This memo records a search among 10 crystals of space group Amm2 for a density of 5.179 g/cm³ within 0.200 g/cm³, calculating one candidate at a time with vdW-DF-C09 in SIESTA.

The mean atomic mass of each candidate is already known and is listed below.

<table>
<tr><th>candidate</th><th>mean atomic mass (u)</th></tr>
<tr><td>Y2Mg3Cd5</td><td>81</td></tr>
<tr><td>Zn3Ag5</td><td>92</td></tr>
<tr><td>Mn3CuAu2Sn2</td><td>107</td></tr>
<tr><td>In2Cu3Bi</td><td>105</td></tr>
<tr><td>Ti4NbW2MoSi8</td><td>61</td></tr>
<tr><td>AgBiS2</td><td>95</td></tr>
<tr><td>VMoO5</td><td>32</td></tr>
<tr><td>KLaTi2O6</td><td>37</td></tr>
<tr><td>In2Cu3Ag</td><td>88</td></tr>
<tr><td>Ba3LaTaAl3O12</td><td>50</td></tr>
</table>

Among crystals of space group Amm2, mean atomic mass and density mostly rise together in earlier results: a higher mean atomic mass goes with a higher density. The search uses this.

Starting with In2Cu3Ag, the calculated density is 9.275 g/cm³. Since the value exceeds the target, KLaTi2O6 is chosen next for its lower mean atomic mass of 37 u. Result: 5.183 g/cm³. This crystal satisfies the requirement, so no further candidates are checked. Total: two runs.